**A screen of crystals that contain aluminium for a target density**

We searched 14 crystals that contain aluminium for a density of 4.687 g/cm³ (within 0.200 g/cm³). The density of each candidate was computed in turn with r2SCAN in VASP. The mean atomic mass of each candidate is already available, as the following table shows.

| candidate | mean atomic mass (u) |
|---|---|
| AlGa2Ag3O6 (C2/m) | 49 |
| Al5Ga3In4As6P6 (P1) | 60 |
| Al2BAs3 (I-4m2) | 48 |
| AlIn2SbP2 (P-3m1) | 73 |
| Al4RhRu3 (Im-3m) | 64 |
| AlMo3 (Pm-3n) | 79 |
| Al3Ga3In2N8 (Pm) | 39 |
| AlGa5As2P4 (Cm) | 54 |
| Al3NiAg (P3m1) | 50 |
| Sc3Al2BN6 (Amm2) | 24 |
| AlPO4 (C222_1) | 20 |
| AlPO4 (Pnma) | 20 |
| Y3Sc2Al3N8 (Cm) | 34 |
| AlCuSe2 (R3m) | 62 |

For crystals that contain aluminium, earlier results indicate that the density is mostly higher where the mean atomic mass is higher. We rely on this when choosing candidates. The first candidate is AlPO4 (C222_1), with a density of 2.292 g/cm³. This is too low, so we turn to a crystal with a higher mean atomic mass: Al2BAs3, whose mean atomic mass is 48 u. It gives 4.067 g/cm³. A straight line through the last two results puts the target at a mean atomic mass of about 58 u. Of the candidates left, Al5Ga3In4As6P6 comes nearest, with 60 u, and it gives 4.276 g/cm³. The result falls short of the target, which points to a higher mean atomic mass. We therefore take Al4RhRu3 (64 u) and obtain 8.042 g/cm³. The last two results, joined by a straight line, suggest a mean atomic mass of about 60 u. Among the remaining crystals, AlCuSe2 with 62 u is closest. Its result is 4.728 g/cm³. The result falls within the tolerance, so this is the crystal the search was after.